Which of 15 crystals that contain indium comes to a Debye temperature of 666.30 K, within 10.00 K? Calculations with LDA in CP2K 2026.2, made one candidate at a time, answer this. The table below lists the mean nearest-neighbour distance of each candidate, taken from earlier calculations.

```
candidate	structure	mean nearest-neighbour distance (Å)
InBN2	P-4m2	1.768
Ga2InAs2P	I-4m2	2.435
YInN2	R-3m	2.357
GaIn2Sb2P	I-4m2	2.600
AlIn2AsP2	I-4m2	2.467
AlInP2	P3m1	2.395
AlIn2SbAs2	P3m1	2.594
GaIn3As4	P-43m	2.521
GaInN2	P3m1	1.985
AlInP2	P-4m2	2.403
AlGaIn2S6	R3	2.428
Ga3InP4	P-43m	2.373
GaIn3SbAs3	Amm2	2.585
AlInAsP	Pmm2	2.433
AlInAs2	P-4m2	2.491
```

For crystals that contain indium, earlier results indicate that the Debye temperature is mostly lower where the mean nearest-neighbour distance is larger. I chose the candidates accordingly. I began with Ga2InAs2P, which gave 322.77 K. This is too low, so I turned to a crystal with a smaller mean nearest-neighbour distance: InBN2, whose mean nearest-neighbour distance is 1.768 Å. It gave 668.53 K. Its value matches the target of 666.30 K within the tolerance, so this is the crystal I was looking for.